This example shows how to search for the biaxial strain in the plane normal to [001] that brings the volume per atom of BN (wurtzite) to 6.02 Å³, within 0.02 Å³. Each run is an LDA calculation in the unnamed plane-wave code. Each calculation has to use one of the settings listed here: 0, +1.2, +1.8, +2.4 and +3 %.

We begin at 0 %, which gives 5.76 Å³. So far the value is too low. Since stretching a crystal usually gives it more volume, the next setting to try is +1.8 %, which gives 5.95 Å³.

A straight line through the last two runs reaches the target at about +2.46 %. The nearest setting available is +2.4 %, which gives 6.02 Å³. That is close enough to the target of 6.02 Å³, and we can stop.